Screening of films that contain cadmium for a target ionisation energy

The task was to find which of 13 films that contain cadmium had an ionisation energy of 5.49 eV, within 0.04 eV. The ionisation energy was calculated with PBE in Quantum ESPRESSO 7.5 for one candidate at a time. Before the search, the mean nearest-neighbour distance of each candidate was collected from earlier calculations:

```
candidate	crystal structure	film	mean nearest-neighbour distance (Å)
CdF2(110)	fluorite	3.9 Å	2.2550
ZnCdTe2(11-20)	P3m1	4.5 Å	2.6522
ZnCd2Se2S(010)	Cm	4.2 Å	2.4021
CdSe(110)	zinc blende	10.9 Å	2.6427
CdGeN2(11-20)	R3m	5.0 Å	1.9051
Y4CdAs4S(11-20)	R3m	9.0 Å	2.6818
MgZn4CdO6(010)	Cm	15.1 Å	1.9840
Cd3Te2S(100)	I-4m2	4.5 Å	2.6442
CdO(110)	zinc blende	3.6 Å	2.1039
ZnCd2SeS2(11-20)	P3m1	6.2 Å	2.4302
CdHgS2(11-20)	–	8 Å, S at the surface	2.5082
Cd5Te3S2(110)	–	12 Å, S at the surface	2.6836
CdTe(10-10)	wurtzite	4.0 Å	2.8027
```

Earlier results showed a trend for films that contain cadmium: those with a larger mean nearest-neighbour distance mostly had a lower ionisation energy. This guided which candidate was tried.

I started with ZnCd2SeS2(11-20), which gave 5.84 eV.

To bring the value down, a candidate with a larger mean nearest-neighbour distance was needed. The choice was CdHgS2(11-20), at 2.5082 Å, and its result was 5.81 eV.

Since the result was above the target, I moved to a larger mean nearest-neighbour distance and took CdSe(110) (2.6427 Å). This gave 5.67 eV.

Because the result was too high, the search turned to a larger mean nearest-neighbour distance. Y4CdAs4S(11-20), with a mean nearest-neighbour distance of 2.6818 Å, gave 4.46 eV.

Because the result was too low, the search turned to a smaller mean nearest-neighbour distance. Cd3Te2S(100), with a mean nearest-neighbour distance of 2.6442 Å, gave 5.33 eV.

After five runs, the search ended without a match. Based on the results so far and the rule that guided the search, the wanted crystal should have had a mean nearest-neighbour distance between 2.6427 Å and 2.6442 Å, but none of the untried candidates fell in that range. The closest result was that of Cd3Te2S(100), at 5.33 eV.